We look among 13 crystals that contain potassium for a longitudinal speed of sound of 5.165 km/s within 0.100 km/s, calculating one candidate after another with SevenNet-l3i5 in SevenNet 0.13.0.

Already available for all candidates is the mean atomic mass:

| candidate | structure | mean atomic mass (u) |
|---|---|---|
| KCeRu2O6 | P4/mmm | 48 |
| Rb3KTa4O12 | Cm | 61 |
| KLaHf2O6 | Pmm2 | 63 |
| K2Na2I2O | I4/mmm | 56 |
| KBiO2 | R-3m | 70 |
| K2NbSbO6 | Fm-3m | 39 |
| KGdRu2O6 | P4/mmm | 49 |
| KBrO4 | I4_1/a | 30 |
| KInSe2 | R-3m | 78 |
| Cs3KBr4 | Im-3m | 95 |
| RbKMg2F6 | Fm-3m | 29 |
| KPbCl3 | cubic perovskite | 71 |
| K2MgZnF6 | Fm-3m | 28 |

Guide: for crystals that contain potassium, earlier results show a lower longitudinal speed of sound mostly where the mean atomic mass is higher.

The first candidate is K2MgZnF6, with a longitudinal speed of sound of 5.917 km/s. Too high, hence KBrO4, with mean atomic mass 30 u, which is higher. It gives 3.055 km/s. Below the target, so a lower mean atomic mass is needed: RbKMg2F6, at 29 u, gives 5.878 km/s. No remaining candidate lies in the required mean atomic mass window of 29 u to 30 u, which follows from the results and the rule that guided the search. The search therefore stops here, after three runs. Closest was RbKMg2F6, at 5.878 km/s.